## Tuning the mean nearest-neighbour distance of Hf3TeSe5 (single layer) by share of Se replaced by S

Goal: a mean nearest-neighbour distance of 2.6095 Å for Hf3TeSe5 (single layer), within 0.0060 Å, by choice of share of Se replaced by S. The runs are done with PBE in VASP 6.6.1. The choice of settings is limited to 0, 20, 60, 80 and 100 %.

We start at 80 % and obtain 2.5995 Å. Since the value is too low and the direction is unknown, we try 20 %. This gives 2.6449 Å.

The last two runs define a line that meets the target near 67 %. Running at 60 %, the nearest setting, gives 2.6134 Å. The result lies within the tolerance, and the target of 2.6095 Å is met after three runs.